## The maximum zone-centre phonon frequency without LO shift of KF (rock salt) as a function of pressure

We look for the pressure that brings the maximum zone-centre phonon frequency without LO shift of KF (rock salt) to 246.0 cm⁻¹, to within 4.0 cm⁻¹, calculating with PBEsol in GPAW. Calculations were possible only at 0, 3, 6 and 9 GPa.

Our first run is at 0 GPa, and it comes out at 182.5 cm⁻¹. Because the starting setting was already at the edge of the range, a result that is too low leaves the search with only one direction to move in. Trying 6 GPa next gives 246.3 cm⁻¹. The result is within the tolerance, so the search is complete after two runs in total.